Among 10 crystals that contain silicon, a crystal is sought whose maximum zone-centre phonon frequency without LO shift equals 380 cm⁻¹, within 20 cm⁻¹. Each candidate is calculated in turn with vdW-DF-C09 in SIESTA 5.4.2. Earlier calculations give the mean nearest-neighbour distance of each candidate, as listed below.

| candidate | structure | mean nearest-neighbour distance (Å) |
|---|---|---|
| Si3Sn | P3m1 | 2.44 |
| SiSn | Pmma | 2.53 |
| Si3Pb | P3m1 | 2.45 |
| Ti3NiSi8 | Pm-3m | 2.35 |
| PdSi2 | fluorite | 2.52 |
| Cd2Si | antifluorite | 2.77 |
| CdMoSiO6 | P312 | 1.87 |
| SiGe | NiAs type | 2.64 |
| RuSi | CsCl type | 2.53 |
| GeSiC2 | P-6m2 | 1.84 |

Earlier results for crystals that contain silicon show that those with a larger mean nearest-neighbour distance mostly have a lower maximum zone-centre phonon frequency without LO shift, and this guides the choice. The first candidate is SiGe, with a calculated maximum zone-centre phonon frequency without LO shift of 244 cm⁻¹. Too low a result leads to Si3Pb, a candidate with a smaller mean nearest-neighbour distance (2.45 Å). The calculation gives 442 cm⁻¹. From a straight line through the two latest points, a mean nearest-neighbour distance of about 2.51 Å is expected to meet the target. Next comes PdSi2, whose mean nearest-neighbour distance of 2.52 Å is the closest available, with a result of 277 cm⁻¹. The search ended without a match. Based on the results gathered and the rule that guided the search, the wanted crystal was expected to have a mean nearest-neighbour distance between 2.45 Å and 2.52 Å, yet none of the untried candidates fell within that range. The closest result was that of Si3Pb, at 442 cm⁻¹.